Which strain along [1-100] under uniaxial stress gives Hf2NbO6 (P-3m1) a transverse strain of 0.6 %, within 0.1 %? This is found by calculation, with PET-OMAD-S in UPET. Calculations are limited to -1.5, -0.75, +0.75 and +1.5 %.

The search begins at +1.5 %, which gives -0.5 %. So far the result is too low. It is known that a crystal that is stretched in one direction usually shrinks across it. The search therefore moves to +0.75 %, which gives -0.3 %.

Still short of the target, so the search continues in the same direction to -0.75 %, giving 0.3 %. On a linear estimate the target lies at about -1.50 %. The nearest setting that can be used is -1.5 %. It gives 0.6 %. That is within the tolerance, so the search ends here.